Goal: find the share of Se replaced by S that gives ZrHf2Se6 (single layer) a band gap of 0.349 eV, to within 0.040 eV. Each run is a PBE calculation in GPAW with local orbitals. Geometries were taken from an earlier relaxation with PBEsol. We can only run the calculations at 0, 33.3, 66.7, 83.3 and 100 %.

Starting at 33.3 % yields 0.454 eV. The result is above the target. A single run cannot tell the direction, so the next one is at 83.3 %. It gives 0.818 eV.

The last step went the wrong way. We go to the other side, to 0 %, and get 0.333 eV. This lies within the tolerance of the target. The search took three runs. Exactly 0.349 eV would need about 4.4 %, by interpolation between runs.